Which pressure gives LiSb3O8 (P2_1/c) the minimum direct gap we want?

The task is to find the pressure at which LiSb3O8 (P2_1/c) has a minimum direct gap of 2.950 eV, within 0.030 eV. I use r2SCANh in VASP 6.6.1 for the calculations. For the structures themselves I relied on a prior relaxation with PBEsol. You can choose among 0, 3, 6 and 9 GPa, since these are the settings at which runs can be done.

I begin with 0 GPa, which yields 2.591 eV. My first run already used a setting at one end of the range, and its value came out too low. That leaves only settings on one side, so I try 3 GPa next. It gives 2.744 eV. The linear estimate from the last two runs is about 7.0 GPa. I use 6 GPa, the nearest available setting, which gives 2.891 eV. Still not far enough, although the direction is right. The run at 9 GPa gives 3.032 eV. The target of 2.950 eV falls between the results of the neighbouring settings 6 GPa and 9 GPa, and neither lies within the tolerance. So I end without a match and note 6 GPa as the closest, with 2.891 eV. Drawing a straight line between the two results, I estimate about 7.3 GPa.